### Picking one of the crystals that contain niobium by its formation energy

Among 10 crystals that contain niobium, we looked for one with a formation energy of -0.49 eV/atom, within 0.10 eV/atom. The formation energy was calculated with PBE in VASP, candidate by candidate. The mean atomic mass was already known for every candidate. It is listed below.

| candidate | mean atomic mass (u) |
|---|---|
| Ba2NbSbO6 (Amm2) | 58.5 |
| TaNbSe5 (Pmn2_1) | 95.5 |
| Li4TaNb3O12 (R3) | 34.0 |
| ScNbO4 (I4_1/a) | 33.6 |
| NbMo4 (I4/mmm) | 95.3 |
| Nb2CrWN4 (P-3m1) | 59.7 |
| NbVW2 (Cm) | 127.9 |
| ZrNbC (P3m1) | 65.4 |
| Nb4Co7W2 (R-3m) | 88.6 |
| Nb4FeNi2As8 (P-4m2) | 76.3 |

We relied on a trend seen in crystals that contain niobium. Where the mean atomic mass was higher, the formation energy was mostly higher too. The next candidate was picked on that basis.

The search began with ScNbO4, which gave -3.07 eV/atom. Too low. The next candidate needed a higher mean atomic mass. TaNbSe5 had 95.5 u and gave -0.48 eV/atom. This crystal met the target of -0.49 eV/atom. The search ended.